Task: among 8 crystals that contain rhodium, find one with a density of states near the Fermi level of 1.46 states/eV per atom to within 0.03 states/eV per atom. Candidates are calculated one after another with WC in FLEUR MaX-R8.1. All geometries had been relaxed with PBEsol before this step.

We already have the mean atomic mass for all candidates, listed here:

| candidate | structure | mean atomic mass (u) |
|---|---|---|
| Cu3Rh | Cmme | 73 |
| TiRh | WC type | 75 |
| CaRh2Si2 | I4/mmm | 60 |
| TiRh | CsCl type | 75 |
| Co2RhIr | Cm | 103 |
| AlNiRhRu | F-43m | 72 |
| YRh5 | P6/mmm | 101 |
| Co3Rh2 | Fmmm | 77 |

Among crystals that contain rhodium, a higher mean atomic mass mostly goes with a higher density of states near the Fermi level in earlier results. We use that to guide the choice.

Run 1 is YRh5, and the density of states near the Fermi level comes out as 1.23 states/eV per atom.

That falls short. Trying a higher mean atomic mass with Co2RhIr (103 u) gives 1.44 states/eV per atom.

That settles it: this is the crystal we were looking for.